The task is to find the biaxial strain in its plane that brings the band gap of PtSnSe2S2 (single layer) to 0.91 eV, within 0.01 eV. Each run is a calculation with PBE in VASP. Runs are possible at 0, +0.8, +1.6 and +2.4 %, and at no other setting.

A first calculation at 0 % yields 0.78 eV.
The value from the first run is too low. That run used the outermost setting, so nothing lies further in that direction. We therefore turn to +1.6 %, and obtain 0.87 eV.
A linear estimate from the last two results points to about +2.31 %. We take the closest setting, +2.4 %, and obtain 0.91 eV.
This is within the tolerance. No further run is needed.